At which strain along [001] under uniaxial stress does the band gap of BaCu2O2 (I4_1/amd) reach 2.777 eV, within 0.020 eV? We answer this with HSE06 calculations in VASP 6.6.1. The choice is limited to 0, +1, +2 and +3 %. A run at a setting in between is not possible.

The first setting is +2 %. It gives 2.894 eV. The value is too high. We do not yet know the direction, so a second run is made at 0 %. The result is 2.686 eV. We draw a straight line through the last two results. It meets the target near +0.9 %. We run at +1 %, the closest setting, and get 2.789 eV. That is within the tolerance, so the search stops here.